Finding the thickness of a hydrogen-capped film with (111) faces that gives Si (diamond) a chosen band gap

The target is a band gap of 1.059 eV for Si (diamond), with a tolerance of 0.030 eV. Runs with PBEsol in Quantum ESPRESSO 7.5 are made at different values of the thickness of a hydrogen-capped film with (111) faces until it is met. The crystal structures were relaxed beforehand with PBE. No settings other than 6.3, 9.5, 12.6 and 15.8 Å can be run.

A first run at 12.6 Å gives 0.905 eV.

Since the value is too low and one run gives no trend, a further run follows at 9.5 Å. It gives 1.043 eV. This meets the target of 1.059 eV within the tolerance. Two runs were needed in total.